For Zn2CdHgS4 (P3m1), the biaxial strain in the (0001) plane is sought at which the density comes to 5.267 g/cm³, within 0.010 g/cm³. Each run is a calculation with PET-OMAD-S in UPET. The set of settings at which calculations were possible is limited to 0, +1, +2 and +3 %.

The starting point is 0 %, for which the calculation returns 5.396 g/cm³. The search has so far produced a value that is too high. As stretching a crystal usually lowers its density, the next run is made at +2 %, which returns 5.262 g/cm³. Since this agrees with the target of 5.267 g/cm³ to within the tolerance, the search concludes after two runs.